Which share of Sn replaced by Hf brings the mean nearest-neighbour distance of Sn2SeS3 (P-3m1) to 2.612 Å, give or take 0.002 Å? Runs with PBE+D3(BJ) in the unnamed code settle it. The available runs cover 0, 25, 50, 75 and 100 % and nothing in between.

The search opens at 75 %, where the result is 2.570 Å.

That is too low, and a single run does not show which way to go, so a second run follows at 50 %. It gives 2.572 Å.

The last step was in the right direction but too small. Pushing on to 25 % gives 2.589 Å.

The value moved toward the target without reaching it. Going further on, to 0 %, gives 2.612 Å.

This lies close enough to the target to end the search.